At which pressure does the lattice parameter c of Ti (hcp) reach 4.593 Å, within 0.004 Å? Calculations with r2SCAN in the unnamed plane-wave code can answer this. Runs were possible at a fixed set of settings only. These were 0, 1.5, 3 and 4.5 GPa.

At 0 GPa, the calculation gives 4.640 Å. The search tries 3 GPa next and gets 4.601 Å. The reason for this choice is simple. The value was too high, and pressure usually shortens the lattice parameters. The value moved toward the target but stopped short. The next run, at 4.5 GPa, gives 4.583 Å. So the search stops here. The results for 3 GPa and 4.5 GPa, which are neighbours, enclose 4.593 Å. Still, neither is within the tolerance. The closer result belongs to 3 GPa: 4.601 Å. A straight line between the two would meet the target at about 3.7 GPa.